Search log for NbB2 (P6/mmm): which pressure gives a volume per atom of 8.95 Å³, with a tolerance of 0.01 Å³? Each point is a PBEsol calculation in the unnamed plane-wave code. We can run at 0, 2, 4 and 6 GPa, with nothing in between.

Run 1, at 4 GPa, comes out at 8.98 Å³. Result too high at this point. It is known that pressure lowers the volume per atom. Following that, 6 GPa was tried and gave 8.93 Å³. Outcome: nothing within tolerance. Results for the neighbouring settings 4 GPa and 6 GPa lie on either side of 8.95 Å³. 6 GPa comes closest with 8.93 Å³, and a straight line between the two reaches the target at about 5.2 GPa.